We looked for a crystal with a minimum direct gap of 0.718 eV, give or take 0.080 eV, among 12 crystals that contain arsenic. Candidates were calculated one by one with HSE06 in VASP. The structures used here come from an earlier relaxation with r2SCAN.

We already have the mean atomic mass for all candidates, as shown here:

| candidate | structure | mean atomic mass (u) |
|---|---|---|
| In2SbAs | P-4m2 | 106.58 |
| AlBAs2 | P3m1 | 46.91 |
| Al3InAs4 | P-43m | 61.93 |
| Ga5Sb2As3 | Imm2 | 81.69 |
| CaMg2AsN | P4/mmm | 35.52 |
| GaIn4Sb3As2 | Cm | 104.41 |
| Al2In2SbAs3 | Amm2 | 78.77 |
| In5AsP3N | Imm2 | 75.60 |
| Ga5InAs6 | P3m1 | 76.08 |
| AlInSbAs | R3m | 84.62 |
| Al3InAsP3 | Pmm2 | 45.45 |
| Al3BiSbAs | P3m1 | 81.10 |

Earlier results for crystals that contain arsenic show that those with a higher mean atomic mass mostly have a smaller minimum direct gap. This helps decide which candidate to try next. Starting with Ga5InAs6, we get 0.887 eV. Since that is too high, we pick Ga5Sb2As3, whose mean atomic mass is higher at 81.69 u. Its result is 0.705 eV. That fits, so the search stops with this crystal.